Elastic constant C33 among crystals that contain germanium

Among 13 crystals that contain germanium, the one sought has an elastic constant C33 of 458 GPa, allowing 20 GPa. Its elastic constant C33 is obtained candidate by candidate with PET-MAD-S 1.6+D3(BJ) in UPET 0.3.1. Earlier calculations give the mean nearest-neighbour distance of each candidate, as listed below.

```
candidate   structure  mean nearest-neighbour distance (Å)
Ru4Ge3C            R3                                 2.17
HfGeSeS3         P3m1                                 2.50
GeSnO4        P-42_1m                                 1.92
GePbC2          P-4m2                                 2.08
Ru4SiGe3           R3                                 2.41
Ge4SeS7          P3m1                                 2.42
GeSnSe3S         P3m1                                 2.59
Zn3Si2GeN6       P31m                                 1.79
ZnGePbSe4         I-4                                 2.47
GeSnSeS3         P3m1                                 2.52
GePbC2           P3m1                                 2.05
InGeTe3           R-3                                 2.63
Si4GeC5         I-4m2                                 1.89
```

Earlier results for crystals that contain germanium show that those with a larger mean nearest-neighbour distance mostly have a lower elastic constant C33. This guides the choice among the candidates.

1. A first calculation, for GeSnSe3S, yields 41 GPa.
2. Since the result falls short of the target, GeSnO4 follows, its mean nearest-neighbour distance being smaller at 1.92 Å. The result is 499 GPa.
3. On a straight line through the previous two results, the target falls at a mean nearest-neighbour distance of about 1.98 Å. Next is GePbC2 (P3m1) (2.05 Å), giving 285 GPa.

After three runs, the search ends without a match. The guiding rule and the values obtained place the mean nearest-neighbour distance of the wanted crystal between 1.92 Å and 2.05 Å, yet no candidate left untried has a value in this interval. Closest was GeSnO4, with 499 GPa.